This section follows a search through 9 crystals of space group Immm that contain carbon for a bulk modulus of 248.64 GPa, with a tolerance of 1.00 GPa, where each candidate was calculated in turn with PET-MAD-S 1.6 in UPET.

Previous calculations supply the formation energy for all candidates, listed in the table that follows.

```
candidate  formation energy (eV/atom)
Hf3CN2                          -1.71
Zr3CN2                          -1.73
Hf2TaC3                         -1.03
NbV2C3                          -0.59
Ta3V2C5                         -0.67
TaV2C3                          -0.62
HfTa2C3                         -0.88
Ti2VC3                          -0.90
ZrHf4C5                         -1.11
```

For crystals of space group Immm that contain carbon, previous results indicate that the bulk modulus is mostly higher when the formation energy is higher, and the search made use of this.

For TaV2C3, the first candidate, the calculated bulk modulus is 237.52 GPa. The value is too low, which points to a crystal with a higher formation energy, and NbV2C3, whose formation energy is -0.59 eV/atom, yields 248.66 GPa. This crystal meets the target within the tolerance and ends the search.